Among 16 crystals that contain scandium, one with a band gap of 0.6 eV is sought, within 0.1 eV. The band gap comes from PBE runs in CP2K, one candidate after the other. Earlier calculations give the volume per atom of each candidate:

```
candidate               volume per atom (Å³)
Sc3InN (Pm-3m)                          17.8
Lu2ScAlO6 (P4/mmm)                      11.4
ScCu2 (I4/mmm)                          15.3
Sc2GaIn3Cu6O12 (P-31m)                  13.5
ScAl2BiO6 (P-3m1)                       11.9
Sc2AlAs3 (P-6m2)                        20.5
YScSiGeO7 (P1)                          12.9
ScInO3 (R3c)                            12.7
LaScO3 (P2/m)                           14.5
Sc5GaN6 (C2/m)                          11.3
KScZr2O6 (I-42m)                        13.2
Y2ScInN4 (R-3m)                         13.5
ScAs (rock salt)                        20.7
ScBiTeO2 (I4mm)                         18.8
Sc5Al2P7 (C2/m)                         18.2
ScGaGeS4 (I-4m2)                        20.0
```

Earlier results for crystals that contain scandium show that those with a larger volume per atom mostly have a smaller band gap. This guides the choice of candidate.

1. For YScSiGeO7, the first candidate, the band gap comes out as 4.5 eV.
2. Too high. Next comes Sc2AlAs3, with a larger volume per atom of 20.5 Å³. Result: 0.0 eV.
3. The last two results, joined by a straight line, reach the target at a volume per atom of about 19.5 Å³. Of those left, ScGaGeS4 (20.0 Å³) is closest. It gives 0.0 eV.
4. Below the target. ScBiTeO2 has a smaller volume per atom, 18.8 Å³, and gives 0.5 eV.

That matches 0.6 eV within the tolerance. The search stops after four runs.